Identifying a crystal with a required band gap among crystals that contain gallium

We sought, among 14 crystals that contain gallium, a crystal with a band gap of 3.7 eV, within 0.2 eV. The band gap was calculated for one candidate at a time with HSE06 in the unnamed code. Prior to these calculations, the geometries were optimised with PBEsol. The mean atomic mass of each candidate is already known and is listed below.

| candidate | structure | mean atomic mass (u) |
|---|---|---|
| AlGaBi2 | R3m | 128.67 |
| Sc2GaN3 | P-3m1 | 33.61 |
| GaCuSe2 | I-42d | 72.80 |
| Y3ScGa4In4N12 | P3m1 | 50.75 |
| Sc4AlGaN6 | C2/m | 30.05 |
| GaInCdO4 | R3m | 51.56 |
| Sc3AlGa4O12 | P1 | 31.64 |
| GaAlP2 | P3m1 | 39.66 |
| AlGa2N3 | Pm | 34.74 |
| AlGaInAs3 | Imm2 | 72.72 |
| Ga2SbAs | F-43m | 84.03 |
| Sc3GaP4 | Cm | 41.06 |
| Ga2CO | R3m | 41.86 |
| Li3Al2GaO6 | C2/m | 20.04 |

Earlier results for crystals that contain gallium show that those with a higher mean atomic mass mostly have a smaller band gap, and this trend was used to guide the choice of candidates.

The first candidate is GaInCdO4, for which the band gap comes out at 2.2 eV. The value lies below the target. The next candidate, Sc3AlGa4O12, has a lower mean atomic mass of 31.64 u and yields 4.9 eV. The last two results, connected by a straight line, point to a mean atomic mass of around 40.49 u. Of those remaining, Sc3GaP4 lies nearest at 41.06 u and yields 2.1 eV. Joining the last two points by a straight line suggests a mean atomic mass of roughly 35.68 u. We therefore calculated AlGa2N3 (34.74 u), the closest of those left, obtaining 3.7 eV. The search thus ends with this crystal, whose value agrees with the target of 3.7 eV within the tolerance.